Finding the pressure at which Co6WMo (P-6m2) reaches a target net spin moment per atom

Here the pressure is varied until the net spin moment per atom of Co6WMo (P-6m2) comes to 0.413 μB, allowing 0.008 μB either way. Each run is an r2SCAN calculation in VASP. Of all the settings one might want, only 0, 5, 10, 15 and 20 GPa can actually be computed.

At 0 GPa the result is 0.458 μB. The first run used a setting at one end of the range, and its value came out too high. That leaves only the settings on one side, so the next run uses 10 GPa. It gives 0.352 μB. A linear estimate based on the last two runs suggests 4.2 GPa. The closest setting is 5 GPa, and the calculation there gives 0.411 μB. That counts as a match for the target, and the search is finished after three runs.